**Tuning the density of Nb2W5 (C2/m) by strain along [100] under uniaxial stress**

We searched for the strain along [100] under uniaxial stress that brought the density of Nb2W5 (C2/m) to 16.092 g/cm³, to within 0.010 g/cm³, using r2SCAN calculations in VASP. Only a fixed set of settings was available for the simulations: -1, 0, +1 and +2 %.

At +1 %, the starting point, the result was 15.999 g/cm³. With the current value too low, the search drew on a basic fact: stretching a crystal usually lowers its density. Following it, the next run was made at 0 % and gave 16.055 g/cm³. Drawing a straight line through the two latest results suggested about -0.7 %. The nearest setting, -1 %, gave 16.113 g/cm³. In the end the target of 16.092 g/cm³ was bracketed but not met. The results for the neighbouring settings -1 % and 0 % both fell outside the tolerance, with -1 % nearer at 16.113 g/cm³. Joining them with a straight line gave an estimate of about -0.6 % for the point where the target would be reached.